## Searching among crystals of space group P6_3/mmc for a chosen shear modulus

The task is to pick out, from 10 crystals of space group P6_3/mmc, one that has a shear modulus of 23.9 GPa within 0.9 GPa. We calculate the shear modulus for a single candidate at a time with LDA, run in CP2K 2026.2.

The table below lists the volume per atom of all candidates, taken from calculations done earlier.

```
candidate  volume per atom (Å³)
MoSe2                     19.68
YAgO2                     15.70
MoTe2                     24.78
GaSe                      23.70
Ag                        16.33
Ge                        21.82
TlBiS2                    25.46
KHgSb                     32.05
GaS                       20.65
InSe                      28.45
```

To choose among the candidates, we rely on earlier results for crystals of space group P6_3/mmc. In those, a larger volume per atom has mostly been accompanied by a lower shear modulus. The first candidate is KHgSb, and the calculation gives a shear modulus of 16.7 GPa. That falls short of the target, so we move to a smaller volume per atom and calculate InSe (28.45 Å³). The result is 14.6 GPa. The rule of thumb did not work for InSe, whose result lies further from the target. The volume per atom is evidently not the whole story, and we keep searching. To bring the value up toward the target, we pick a crystal with a smaller volume per atom, namely MoTe2 with 24.78 Å³. It yields 32.8 GPa. A linear estimate from the last two results gives a volume per atom of about 26.57 Å³. The closest remaining candidate is TlBiS2, at 25.46 Å³. The result is 24.0 GPa. That is close enough to 23.9 GPa, which makes this crystal the one we wanted. We needed four runs to find it.